Runs with r2SCAN in VASP are made on 9 crystals with the rock-salt structure, one candidate at a time, to find one with a cohesive energy of 3.54 eV/atom to within 0.09 eV/atom. Before these calculations, all structures were relaxed with AFQMC.

The mean atomic mass of every candidate is already known and is listed below.

```
candidate  mean atomic mass (u)
MgS                          28
MgSe                         52
MgTe                         76
PbS                         120
SrO                          52
MgO                          20
PbTe                        167
BaO                          77
CaO                          28
```

For crystals with the rock-salt structure, earlier data show a lower cohesive energy mostly accompanying a higher mean atomic mass. That trend informs which candidate comes next. We begin with MgO. Its cohesive energy is calculated as 5.25 eV/atom. Above target, hence a candidate with a higher mean atomic mass: BaO, with 77 u, giving 5.19 eV/atom. As the result is above the target, the next candidate should have a higher mean atomic mass. PbTe, at 167 u, comes out at 3.04 eV/atom. As the result is below the target, the next candidate should have a lower mean atomic mass. PbS, at 120 u, comes out at 3.54 eV/atom. That matches the target of 3.54 eV/atom. Search closed after four runs.